Which of 15 crystals that contain indium comes to a minimum direct gap of 1.307 eV, within 0.080 eV? Calculations with TPSS in VASP, made one candidate at a time, answer this. All structures had first been relaxed using PBEsol.

Below, each candidate is listed with its mean atomic mass, which is already known.

| candidate | structure | mean atomic mass (u) |
|---|---|---|
| Al2GaIn2P5 | R3m | 50.82 |
| AlGa2InP4 | I-42m | 50.64 |
| AlGa2In3P6 | P3m1 | 58.06 |
| AlGaIn2Sb4 | Pm | 101.67 |
| AlGa2InO6 | Cm | 37.72 |
| AlGa2In2P5 | Imm2 | 55.09 |
| In4BrCl3 | P4/mmm | 80.69 |
| ScInO3 | P6_3/mmc | 41.55 |
| NbInO4 | P2/c | 45.29 |
| Sc3In2N5 | R-3m | 43.45 |
| MgZn2In2O6 | R3m | 43.70 |
| VInO4 | Cmmm | 38.29 |
| In2Se3 | Imm2 | 93.31 |
| Ga2InN3 | Cmc2_1 | 49.38 |
| YInN2 | C2/m | 57.94 |

The choice was guided by earlier results for crystals that contain indium, in which a higher mean atomic mass mostly came with a smaller minimum direct gap.

A first calculation for MgZn2In2O6 gave 1.035 eV. To bring the value up, I chose AlGa2InO6, whose mean atomic mass is lower at 37.72 u. Its result was 2.098 eV. A straight line through the last two results put the target at a mean atomic mass of about 42.17 u. Of the remaining candidates, ScInO3 came nearest (41.55 u) and gave 2.494 eV. ScInO3 did not follow the expected trend, and its result lies further from the target. Factors other than the mean atomic mass evidently play a part. With the result too high, a higher mean atomic mass was called for, and Sc3In2N5 (43.45 u) came next, giving 1.292 eV. The calculation for Sc3In2N5 gave 1.292 eV, which meets the target of 1.307 eV.